**Adjusting the biaxial strain in the (001) plane to set the volume per atom of Li4NiPdAs4 (C2/m)**

To find the biaxial strain in the (001) plane for which the volume per atom of Li4NiPdAs4 (C2/m) equals 16.788 Å³ within 0.030 Å³, we run a series of PBEsol calculations in VASP 6.6.1. Runs are only possible at the following settings: -1, -0.5, 0, +0.5 and +1 %.

Our first run is at 0 % and gives 17.042 Å³. So far the value is too high. Since stretching a crystal usually gives it more volume, the next run moves to the side that this points to, with −0.5 %, and gives 16.912 Å³. A linear estimate through the two most recent results points to about −0.98 %. At −1 %, the nearest setting available, we get 16.779 Å³. With the result inside the tolerance around the target of 16.788 Å³, the search is complete.